One candidate at a time, HSEsol calculations in the unnamed plane-wave code give the minimum direct gap of 13 crystals that contain selenium, until one reaches 2.8 eV within 0.1 eV. Before these calculations, the crystal structures had been relaxed with PBEsol. Each candidate's mean atomic mass is already available, as listed here.

| candidate | mean atomic mass (u) |
|---|---|
| ScGaCu2Se4 (I-4) | 69.7 |
| GaCu2BiSe4 (I-4) | 90.2 |
| RbYSeO (Pmm2) | 67.3 |
| Na2LiCuSe2 (P-6m2) | 45.7 |
| Mg2Zn3SeS4 (R3m) | 45.2 |
| NaLiSe2 (P3m1) | 47.0 |
| Zn4TeSe3 (R3m) | 78.3 |
| Mg3Zn2CdSe6 (P31m) | 65.8 |
| Cd4Hg2SeS5 (P3m1) | 90.8 |
| GaCuSe2 (I-42d) | 72.8 |
| Sc2GeTe3Se (Imm2) | 89.2 |
| AlGaCu2Se4 (I-4) | 67.5 |
| Zn5CdTe3Se3 (P3m1) | 88.3 |

Earlier results for crystals that contain selenium show that those with a higher mean atomic mass mostly have a smaller minimum direct gap. This guides the choice among the candidates. The first candidate is Na2LiCuSe2, with a minimum direct gap of 1.5 eV. To raise the result, we choose Mg2Zn3SeS4, whose mean atomic mass of 45.2 u is lower. The calculation gives 2.8 eV. With a value this close to the target of 2.8 eV, this crystal is the answer, found after two runs.